The strain along [100] under uniaxial stress is sought at which the mean nearest-neighbour distance of Si7Sn (Cm) reaches 2.3929 Å, within 0.0008 Å. This is answered by calculations with r2SCAN in VASP 6.6.1. No settings other than 0, +1.5, +3 and +4.5 % can be used for the runs.

First, 0 % is tried. It gives 2.3810 Å. The present value is too low. The side to search is set by a known relation: stretching a crystal usually moves its atoms apart. Accordingly +1.5 % is used. It yields 2.3878 Å. By a linear estimate, about +2.6 % is needed. This is rounded to +3 %. There, 2.3930 Å is obtained. This lies within the tolerance of the target. The search is finished after three runs.

The runs are collected in the table below. They are given in the order in which they were carried out.

```
strain (%)  mean nearest-neighbour distance (Å)
0                                        2.3810
1.5                                      2.3878
3                                        2.3930
```